Screening crystals that contain oxygen for Young's modulus

To find which of 13 crystals that contain oxygen has a Young's modulus of 116 GPa within 8 GPa, candidates are calculated singly with MACE-MPA-0+D3(BJ) in MACE. The following values of formation energy come from earlier calculations on the candidates.

| candidate | structure | formation energy (eV/atom) |
|---|---|---|
| ZnCdPbO4 | Pmma | -1.282 |
| K3TaSb2O9 | P-3m1 | -2.171 |
| Y4Cu4Se3SO4 | I4mm | -2.073 |
| HfTi2Pb3O9 | Cm | -2.602 |
| RbLiTa2O6 | Fm-3m | -2.762 |
| Ba3Ti2SnO9 | Amm2 | -3.027 |
| LaAlSi2O7 | C2 | -3.226 |
| Zn5Hg3O8 | Pm | -1.085 |
| YBiSbBrO4 | I4/mmm | -2.276 |
| KScTi2O6 | P4/mmm | -3.009 |
| SrZr2PbO6 | Pmm2 | -3.041 |
| Ba2ZrTiO6 | Fm-3m | -3.393 |
| LuScO3 | R32 | -3.827 |

Earlier results for crystals that contain oxygen show that those with a higher formation energy mostly have a lower Young's modulus. This trend guided the choice of candidates.

For Zn5Hg3O8, the first candidate, the Young's modulus comes out as 65 GPa.

Since the value is below the target, ZnCdPbO4 is chosen for its lower formation energy of -1.282 eV/atom. Its result is 102 GPa.

This is too low, so a crystal with a lower formation energy is next: Y4Cu4Se3SO4, at -2.073 eV/atom. It gives 89 GPa.

Contrary to the rule, Y4Cu4Se3SO4 leads away from the target. The formation energy alone does not decide the outcome, and the search continues. Since the value is below the target, YBiSbBrO4 is chosen for its lower formation energy of -2.276 eV/atom. Its result is 114 GPa.

The search ends with YBiSbBrO4: its value of 114 GPa meets the target after four runs.